We have 14 crystals that contain potassium. We want one with a formation energy of −0.80 eV/atom, give or take 0.08 eV/atom. Each candidate is calculated separately with PBE in VASP. The next table shows one known value per candidate. It is the mean nearest-neighbour distance, taken from earlier calculations.

| candidate | mean nearest-neighbour distance (Å) |
|---|---|
| K4AgAuBi2 (C2/m) | 3.2223 |
| KLiTe2 (P6_3/mmc) | 3.0604 |
| K2Na2GeSe4 (Fddd) | 2.7124 |
| K2CoNiO4 (P-3m1) | 2.1565 |
| K5AuCS (R3m) | 2.7810 |
| KLaNb2Se6 (P4/mmm) | 2.7340 |
| KNa2PS4 (I-42m) | 2.4106 |
| K3SbSe4 (R3c) | 2.8244 |
| K2SnH6O6 (R-3) | 1.3056 |
| RbKHfCl6 (F-43m) | 2.7234 |
| KLaTaBiO6 (P4mm) | 2.1855 |
| K4Na4SiGe3As8 (C2) | 2.7740 |
| KScHf2O6 (Pmm2) | 2.0765 |
| KNbSe3 (R3m) | 2.6483 |

For crystals that contain potassium, a larger mean nearest-neighbour distance mostly goes with a higher formation energy. Earlier results show this. It helps us pick the next candidate.

1. The search starts at K2CoNiO4. There the formation energy is −1.07 eV/atom.
2. The target is higher than this. We move to a crystal with a larger mean nearest-neighbour distance. That is KNa2PS4, at 2.4106 Å. The result is −0.93 eV/atom.
3. A straight line through the last two results puts the target at a mean nearest-neighbour distance of about 2.6466 Å. Of the remaining candidates, KNbSe3 comes nearest (2.6483 Å), and it gives −0.80 eV/atom.

This crystal fits. The search is over.